# Film height of CdIBr (single layer) as a function of biaxial strain in its plane

Problem: at which biaxial strain in its plane does the film height of CdIBr (single layer) reach 3.22 Å, within 0.01 Å? Calculations with PBEsol in VASP answer this. Runs can be carried out at -0.8, 0, +0.8 and +1.6 % and at no other setting.

First run: 0 %, result 3.26 Å. Since the value exceeds the target and one run gives no direction, the next run is at +1.6 %. The result is 3.19 Å.

Fitting a straight line to the last two runs gives roughly +0.91 %. The closest setting is +0.8 %, where the value is 3.22 Å. This meets the target 3.22 Å within the tolerance. The search ends, having taken three runs.